### Target mean nearest-neighbour distance search in crystals that contain indium

Sought here is a crystal among 10 crystals that contain indium with a mean nearest-neighbour distance of 2.767 Å, within 0.030 Å. Values come from PBE+D3 in CP2K, one candidate at a time. Known values of mean atomic mass for the candidates are as follows.

| candidate | structure | mean atomic mass (u) |
|---|---|---|
| Al4GaInN6 | Cm | 31.38 |
| AlIn3N4 | Pm-3m | 53.43 |
| GaInSeS | R3m | 73.89 |
| In2CuAgS4 | I-4 | 66.16 |
| GaInAsP | Pmc2_1 | 72.61 |
| Li2InSb | P4/mmm | 62.62 |
| GaIn2Sb3 | C222 | 110.77 |
| Ga2InBiO6 | R3 | 55.92 |
| GaInTe2 | R3m | 109.94 |
| AlIn3SbAs3 | P3m1 | 89.75 |

Guiding the choice is a trend from earlier results for crystals that contain indium: those with a higher mean atomic mass mostly have a larger mean nearest-neighbour distance.

First up: In2CuAgS4, with a mean nearest-neighbour distance of 2.379 Å. Since the result falls short of the target, AlIn3SbAs3 follows, with a higher mean atomic mass of 89.75 u, and yields 2.647 Å. With the value too low, GaInTe2 is tried next for its higher mean atomic mass of 109.94 u. Result: 2.711 Å. Below target, so the search moves to a higher mean atomic mass: GaIn2Sb3 at 110.77 u gives 2.755 Å. That matches the target of 2.767 Å, so this is the crystal the search was looking for. Total: four runs.